# Adjustment of biaxial strain in the (001) plane to reach the required electronic permittivity of SrCl2 (fluorite)

At which biaxial strain in the (001) plane does the electronic permittivity of SrCl2 (fluorite) come to 2.785, within 0.004? r2SCAN+D3(BJ)-ATM calculations in the unnamed plane-wave code were used to find out. The calculations could be set up at -2, -1, 0, +1 and +2 % and at no other settings.

A first calculation at +1 % returned 2.766.

The first value was below the target. A probe at -1 % was made next and yielded 2.807.

A linear estimate from the last two results put the target at about +0.1 %. The run was made at 0 %, the closest setting, and gave 2.787.

The tolerance was met, and the search ended here.